The task is to identify, among 14 films that contain selenium, a crystal whose work function equals 4.635 eV within 0.070 eV. Calculations are performed with r2SCAN in the unnamed code for one candidate at a time. The following table lists the mean nearest-neighbour distance of each candidate, as known from earlier calculations.

```
candidate         crystal structure                     film  mean nearest-neighbour distance (Å)
NbPSe(001)                     Immm                    6.2 Å                               2.5141
Sn2SeS(11-20)                  R-3m                    6.3 Å                               2.7700
Pd3Te4Se2(10-10)                  –  11 Å, Se at the surface                               2.6295
W3SeO5(110)                       –  10 Å, Se at the surface                               2.0237
Ga2AgAsSe2(100)               I-4m2                   10.0 Å                               2.4473
CuSe(110)               zinc blende                    3.8 Å                               2.2716
HfGeSe(100)                  P4/nmm                   14.7 Å                               2.6901
CsSeO4(001)                I4_1/amd                   14.6 Å                               1.8860
Ni3Se4(001)                    C2/m                   15.8 Å                               2.3470
KNi2Se2(100)                 I4/mmm                    7.7 Å                               2.5053
CuPSe(001)                     Pnma                   10.7 Å                               2.2099
TlCu2Se2(100)                I4/mmm                    3.8 Å                               2.4808
IrSnSe(010)                  P2_1/c                    9.5 Å                               2.4767
In2CuAsSe2(100)               I-4m2                    6.3 Å                               2.5003
```

In earlier results for films that contain selenium, those with a larger mean nearest-neighbour distance have mostly shown a smaller work function, and the selection of candidates relies on this.

The first candidate is In2CuAsSe2(100), for which the work function comes out as 4.551 eV. Since the result lies below the target, we turn to a crystal with a smaller mean nearest-neighbour distance, namely IrSnSe(010) at 2.4767 Å. It gives 4.571 eV. This crystal thus meets the target within the tolerance, which concludes the search after two runs.